The question here is which of 10 crystals that contain silver has a band gap of 0.787 eV, to within 0.100 eV. I calculated the band gap of the candidates one after another with evGW0@r2SCAN, using VASP. Before these calculations, I had relaxed all structures with HSE06.

I list below the mean atomic mass of each candidate, which is known in advance.

| candidate | structure | mean atomic mass (u) |
|---|---|---|
| Mg4GaInAg2S8 | Amm2 | 47.1 |
| Ag2GeS3 | Cmc2_1 | 64.1 |
| GaInAg2TeSe3 | P1 | 95.6 |
| Mg2GaAgS4 | I-42m | 44.3 |
| In2Ag2TeSe3 | C2 | 101.2 |
| Ga2Ag2TeSe3 | C2 | 90.0 |
| CdAg2SnTe3S | Cc | 107.7 |
| InAgSe2 | I-42d | 95.2 |
| AlAgS2 | I-42d | 49.7 |
| Mg2InAgS4 | I-42m | 49.9 |

I chose candidates using a trend seen in earlier results for crystals that contain silver: those with a higher mean atomic mass mostly have a smaller band gap. I started the search with Ag2GeS3, whose band gap came out as 1.823 eV. This is too high, so I turned to a crystal with a higher mean atomic mass: Ga2Ag2TeSe3, whose mean atomic mass is 90.0 u. It gave 1.320 eV. That is too high. Moving to a higher mean atomic mass, I calculated In2Ag2TeSe3, whose mean atomic mass is 101.2 u, and found 0.747 eV. This agrees with 0.787 eV within the tolerance, so no further candidates needed to be examined.